Goal for CrAlCo2 (Heusler): find the biaxial strain in the (111) plane at which its density reaches 6.869 g/cm³, within 0.008 g/cm³. We calculate this with MACE-MPA-0 in MACE. The available settings are limited to 0, +0.5, +1 and +1.5 %, and the answer must be sought among these.

Starting point 0 %, result 7.026 g/cm³. The value so far is too high. Since stretching a crystal usually lowers its density, the next run uses +1 %, which gives 6.925 g/cm³.

Going by a linear estimate, about +1.55 %. The nearest setting is +1.5 %, giving 6.874 g/cm³. That is within the tolerance, so the search stops here after three runs.